Here we search among 13 crystals that contain niobium for a formation energy of -2.78 eV/atom. A result within 0.10 eV/atom counts as a match. We calculate the candidates one after another with PBEsol in VASP. Here are the candidates together with their mean nearest-neighbour distances, taken from earlier calculations.

```
candidate    structure  mean nearest-neighbour distance (Å)
Ta3Nb2C5            Cm                               2.2521
NbCo10Mo           R-3                               2.4415
NbCu3       Cu3Au type                               2.6669
TaNbMo4          F-43m                               2.7567
Nb2Cr3WN6         Cmmm                               2.1024
NbMo              Cmmm                               2.7527
Nb2BS         P6_3/mmc                               2.3297
LaYTaNbO8           P2                               1.9864
ZrHf2NbSi4        Pmmm                               2.6680
NbWO4           Pmn2_1                               1.9830
TaNb3Al8            Cm                               2.6921
TiNb2CN2          P3m1                               2.1633
KScNb2O6         I-42m                               2.0986
```

Earlier calculations on crystals that contain niobium show a trend that guides our choice: crystals of this kind with a larger mean nearest-neighbour distance mostly have a higher formation energy. First we take NbMo, for which the formation energy is -0.09 eV/atom. Since the value exceeds the target, the next candidate should have a smaller mean nearest-neighbour distance. The calculation for KScNb2O6, whose mean nearest-neighbour distance is 2.0986 Å, gives -2.66 eV/atom. The result is above the target. Moving to a smaller mean nearest-neighbour distance leads to LaYTaNbO8, whose mean nearest-neighbour distance is 1.9864 Å. The calculation gives -3.31 eV/atom. The search has now run its course without finding the crystal it was looking for. Based on the results and the rule we followed, the mean nearest-neighbour distance of that crystal should lie between 1.9864 Å and 2.0986 Å. The remaining candidates all lie outside this range. For reference, the closest result was that of KScNb2O6, at -2.66 eV/atom.